Which of 14 lead-doped crystals has a change in volume per atom of 2.473 %, within 0.100 %? We calculate the change in volume per atom for one candidate at a time with r2SCAN in the unnamed code. From earlier calculations, we have the following values of distance to the site's neighbours for the candidates.

| candidate | crystal structure | defect | mean distance to neighbours (Å) |
|---|---|---|---|
| MnBi2Se4 | C2/m | Pb-doped, cell of 28 atoms | 3.174 |
| Sc3GaO6 | R-3 | Pb-doped, cell of 40 atoms | 2.291 |
| AlAgSe2 | I2_12_12_1 | Pb-doped, −1.5% biaxial strain in the (100) plane, cell of 32 atoms | 2.921 |
| CdSiP2 | I-42d | Pb-doped, cell of 40 atoms | 2.799 |
| AlIn5As6 | Cm | Pb-doped, cell of 48 atoms | 2.763 |
| Sc6In2O | Fm-3m | Pb-doped, cell of 36 atoms | 3.193 |
| Al2Ga4P5N | C2 | Pb-doped, cell of 36 atoms | 2.459 |
| TaNb2C3 | Immm | Pb-doped, +2% biaxial strain in the (001) plane, cell of 30 atoms | 2.352 |
| IrSb3 | Im-3 | Pb-doped, cell of 32 atoms | 2.850 |
| ScAl3C3 | P6_3/mmc | Pb-doped, cell of 56 atoms | 2.235 |
| MnGaCo2 | Heusler | Pb-doped, cell of 32 atoms | 2.573 |
| GaInSbAs | Pmm2 | Pb-doped, cell of 32 atoms | 2.872 |
| CaP | P-62m | Pb-doped, cell of 36 atoms | 2.593 |
| NaCu2 | cubic Laves | Pb-doped, cell of 24 atoms | 2.995 |

Looking at earlier results for lead-doped crystals, a larger distance to the site's neighbours usually comes with a smaller change in volume per atom. The search makes use of this. The first candidate is Pb-doped MnGaCo2, with a change in volume per atom of 2.869 %. Too high, so a larger distance to the site's neighbours is called for. The next choice is Pb-doped CaP, at 2.593 Å, and it yields 2.481 %. So this crystal is the one sought, found in two runs.